At which biaxial strain in the (0001) plane does the volume per atom of TiMn2 (P6_3/mmc) come to 11.680 Å³, within 0.020 Å³? Calculations with LDA in CP2K 2026.2 answer this. No values are stored for settings other than -2.25, -1.5, -0.75 and 0 %.

The first run, at 0 %, gives 11.818 Å³. It is known that stretching a crystal usually gives it more volume. With the current value too high, the next setting is -1.5 %, and it gives 11.648 Å³. Between -1.5 % and 0 % the value passes the target. A run at -0.75 %, in that range, gives 11.732 Å³. No setting meets the tolerance. The target of 11.680 Å³ lies between the results for -1.5 % and -0.75 %, which are neighbouring settings, but neither is close enough. The closer one is -1.5 %, with 11.648 Å³. A straight line between the two results reaches the target at about -1.21 %.